Search over pressure for a target change in volume per atom in CaSc2Sn2 (P4mm)

This record follows a search for the pressure that brings the change in volume per atom of CaSc2Sn2 (P4mm) to −6.305 %, within 0.700 %. All runs used PBEsol in VASP. Results can be looked up for the settings 2, 4, 6 and 8 GPa, but not for any intermediate setting.

We start at 8 GPa, which gives −19.195 %. With the first run at the edge of the range and its value too low, there is just one direction left. We continue with 6 GPa and obtain −14.360 %.

Drawing a straight line through the last two results, we expect the target at about 2.7 GPa. The run at 2 GPa, the nearest setting we can use, gives −5.912 %. With this result the target of −6.305 % is met, and the search ends.